### Selecting by substitution energy among point defects in crystals that contain tantalum

In this section I look among 12 point defects in crystals that contain tantalum for one whose substitution energy is 4.2 eV, to within 0.2 eV. Each candidate was calculated in turn with SevenNet-0, using SevenNet. For each candidate I already have the change in volume per atom from previous calculations, which the following table lists.

| candidate | crystal structure | defect | change in volume (%) |
|---|---|---|---|
| TaNb3AsP3 | Cm | Ge-doped, cell of 24 atoms | 0.938 |
| HfTaN2 | P-6m2 | O-doped, cell of 36 atoms | 0.181 |
| TaNO | P2_1/c | F-doped, cell of 24 atoms | 0.727 |
| Ti3Ta2Si3 | Ama2 | As-doped, cell of 32 atoms | 0.181 |
| ScTaCO | P-6m2 | B-doped, cell of 32 atoms | 1.093 |
| HfTaMoSi6 | P2 | Pb-doped, cell of 36 atoms | 3.183 |
| TaNb2N3 | P-6m2 | C-doped, cell of 24 atoms | 0.506 |
| TaAs | I4_1md | Sn-doped, cell of 36 atoms | 0.947 |
| TaNbO5 | Pmc2_1 | Cl-doped, cell of 28 atoms | 4.949 |
| TaV2 | cubic Laves | W-doped, cell of 24 atoms | −0.549 |
| TaNb5C6 | R32 | O-doped, cell of 24 atoms | −0.025 |
| TaNb5N6 | Cm | Sn-doped, cell of 36 atoms | 1.071 |

In earlier results for point defects in crystals that contain tantalum, the change in volume per atom and the substitution energy have mostly risen together, a larger change in volume per atom going with a higher substitution energy. I follow this trend in picking the next candidate.

The search starts with Sn-doped TaAs. Its substitution energy is 1.6 eV.

This is too low, so I turned to a crystal with a larger change in volume per atom: Pb-doped HfTaMoSi6, whose change in volume per atom is 3.183 %. It gives 4.1 eV.

That matches the target of 4.2 eV, and the search among the crystals is complete.